# Finding the biaxial strain in the (0001) plane at which MgZn5O6 (P3m1) reaches a wanted in-plane stress

I want the biaxial strain in the (0001) plane at which MgZn5O6 (P3m1) has an in-plane stress of -1.678 GPa, to within 0.300 GPa. To find it, I run CHGNet 0.3.0+D3(BJ) calculations in the chgnet package. Runs are only possible at -2, -1, +1 and +2 %.

My first calculation is at +1 %, and the result is 1.690 GPa. -2 % is the next setting I try, because the value is too high and more stretching needs more tensile stress. It yields -3.609 GPa.

The straight line through the last two runs crosses the target at about -0.9 %. I therefore calculate at -1 %, the nearest setting, which yields -1.754 GPa. That is close enough to the target of -1.678 GPa, and I stop.